Which of the crystals of the CsCl type has the wanted density

Candidates are 14 crystals of the CsCl type. Want density at 7.617 g/cm³, within 0.300 g/cm³. PET-MAD-S 1.6 in UPET, one at a time. Mean atomic mass for all candidates, known beforehand:

```
candidate	mean atomic mass (u)
YCd	100.7
CaTl	122.2
ZrNi	75.0
AuPt	196.0
LiPb	107.1
MgTl	114.3
KI	83.0
LaAg	123.4
BeAu	103.0
TiOs	119.0
ScCd	78.7
GaBi	139.4
CdAu	154.7
SrTl	146.0
```

For crystals of the CsCl type, a higher mean atomic mass mostly goes with a higher density. That is from earlier results. We use it to pick the next candidate.

Run 1 is BeAu. Its density comes out at 13.120 g/cm³. Over target, so lower mean atomic mass next. Candidate ZrNi, mean atomic mass 75.0 u. Result: 7.634 g/cm³. This crystal is the one we wanted. Search done after two runs.